Target degree of spin polarisation near the Fermi level search across crystals of three elements

We search 11 crystals of three elements for one with a degree of spin polarisation near the Fermi level of 69.43 %, give or take 3.00 %, running PBE in GPAW for one candidate at a time. We take structures that were relaxed beforehand with LDA, not with the method of these calculations.

Known beforehand for all candidates, the mean atomic mass is:

| candidate | mean atomic mass (u) |
|---|---|
| Co2IBr3 (P-6m2) | 81 |
| HfTa2Fe (P4/mmm) | 149 |
| AlFe2Mo (Heusler) | 59 |
| CoWAs (P4/nmm) | 106 |
| TiNbO4 (P-4m2) | 34 |
| ZrTa2Fe (P4/mmm) | 127 |
| Fe3RhN (Pm-3m) | 57 |
| Fe5Co3Pt2 (P4/mmm) | 85 |
| MnGaPt (P6_3/mmc) | 107 |
| Co2NiCu (Cm) | 60 |
| FeHSe2 (Pnnm) | 54 |

For crystals of three elements, earlier results link a higher mean atomic mass to a lower degree of spin polarisation near the Fermi level in most cases. That guides which candidate comes next. Fe5Co3Pt2 goes first, with a degree of spin polarisation near the Fermi level of 47.82 %. Below target, so a lower mean atomic mass is next: Co2NiCu (60 u) gives 69.78 %. This is the crystal we want, and the search ends.